### A wanted elastic constant C11 among crystals of three elements: work so far

This search covers 11 crystals of three elements. The target is an elastic constant C11 of 107.1 GPa, with a tolerance of 10.0 GPa, and I calculate the candidates singly with SevenNet-0 in SevenNet 0.13.0.

Earlier calculations already provide the volume per atom of each candidate. I list these values here.

| candidate | volume per atom (Å³) |
|---|---|
| Mg6CdSn (P4/mmm) | 22.5 |
| La2CdS4 (spinel) | 29.5 |
| Sc3In2N5 (I4/mmm) | 12.1 |
| CoHgPb4 (I422) | 25.9 |
| Sc4HgPb (P-6m2) | 23.5 |
| Fe2NiPt (R-3m) | 13.0 |
| FeCo4Ni (P3m1) | 10.9 |
| ZrSi2C3 (P3m1) | 12.3 |
| Co6Ni5Ru3 (P3m1) | 11.7 |
| CuBiSe2 (R3m) | 28.0 |
| Sc3C2F (P-3m1) | 13.1 |

Earlier results for crystals of three elements show that those with a larger volume per atom mostly have a lower elastic constant C11, and I used this to guide my choice.

First I calculated Fe2NiPt, and the elastic constant C11 is 253.3 GPa.

Since the result is too high, I moved to Mg6CdSn, whose volume per atom is larger at 22.5 Å³. The result is 52.5 GPa.

The value is too low. So the next pick is Sc3C2F, whose volume per atom is smaller, at 13.1 Å³. It gives 228.1 GPa.

The search ends here without a match. Going by my results and the rule that guided the search, the wanted crystal should have a volume per atom from 13.1 Å³ to 22.5 Å³. None of the untried candidates lies in that interval. The nearest I came was 52.5 GPa, for Mg6CdSn.